## Finding the biaxial strain in the (110) plane at which AlAs (zinc blende) reaches a set maximum zone-centre phonon frequency without LO shift

I want the biaxial strain in the (110) plane that brings the maximum zone-centre phonon frequency without LO shift of AlAs (zinc blende) to 347.9 cm⁻¹, within 0.6 cm⁻¹, and I find it through PBEsol calculations in GPAW. In this workflow I am limited to the settings -0.75, 0, +0.75 and +1.5 %.

The first run, at 0 %, gives 354.2 cm⁻¹. Since the result is too high and one point does not show the direction, I add a run at +0.75 %. It yields 351.1 cm⁻¹. The straight line through the last two results crosses the target at about +1.52 %. At the nearest setting, +1.5 %, I get 348.0 cm⁻¹. With 348.0 cm⁻¹ at +1.5 %, the target of 347.9 cm⁻¹ is reached within tolerance after three runs.